Target: a volume per atom of 18.2 Å³, within 0.2 Å³, among 9 crystals that contain aluminium. Each candidate is calculated separately with PBE in VASP 6.6.1. Known mean atomic mass for all candidates:

```
candidate	structure	mean atomic mass (u)
AlTl3	P6_3/mmc	160.03
AlGa3O6	P1	33.21
TiAl3Ni2	P4/mmm	41.03
Ta2Al3Sn	P-4m2	93.59
AlRh2	fluorite	77.60
Al4N	R-3m	24.39
Na3AlO3	P6/mmm	20.56
AlSe	P6/mmm	52.98
Al3BP4	Pm-3m	26.96
```

Guide for the choice: in earlier results for crystals that contain aluminium, those with a higher mean atomic mass mostly also have a larger volume per atom.

Na3AlO3 goes first and comes out at 16.8 Å³. That's too low, so next is a crystal with a higher mean atomic mass: AlGa3O6, at 33.21 u. It gives 11.8 Å³. With AlGa3O6, the result moved off target despite its mean atomic mass. The search goes on. Since the value is too low, we pick AlRh2, whose mean atomic mass is higher at 77.60 u. The calculation gives 15.8 Å³. The last two results, joined by a straight line, point to a mean atomic mass of about 104.23 u. Among the candidates left, Ta2Al3Sn is nearest, with 93.59 u, and gives 18.3 Å³. This crystal fits the target of 18.2 Å³. The search ends here.